This search runs through 10 crystals that contain chromium, one PET-OMat-S calculation in UPET at a time, until a density of 11.9 g/cm³, within 0.2 g/cm³, turns up.

The following table gives the known mean atomic mass of each candidate.

\begin{tabular}{lrr}
\hline
candidate & structure & mean atomic mass (u) \\
\hline
NbCrWSi6 & I4mm & 55.25 \\
TiCrCN & Pmmm & 31.47 \\
CrFe3O6 & R3 & 31.55 \\
Ti4CrN3 & P6\_3/mmc & 35.69 \\
ZrHf2CrC4 & C2/m & 68.53 \\
Zr2Ti2CrN5 & Immm & 40.02 \\
CrW3N4 & P3m1 & 82.44 \\
HfCrN & Cmmm & 81.50 \\
CrAg6SiO8 & R3 & 53.46 \\
Sr2HfCrO6 & P4/mmm & 50.17 \\
\hline
\end{tabular}

For crystals that contain chromium, earlier results link the two properties: where the mean atomic mass is higher, the density is mostly higher too. That pattern steers the search.

1. TiCrCN goes first, with a density of 5.5 g/cm³.
2. That is too low, so we pick a crystal with a higher mean atomic mass: HfCrN, with 81.50 u. It gives 10.8 g/cm³.
3. Too low. We turn to CrW3N4, whose mean atomic mass is higher at 82.44 u, and obtain 11.9 g/cm³.

This crystal fits the target, and the search finishes after three runs.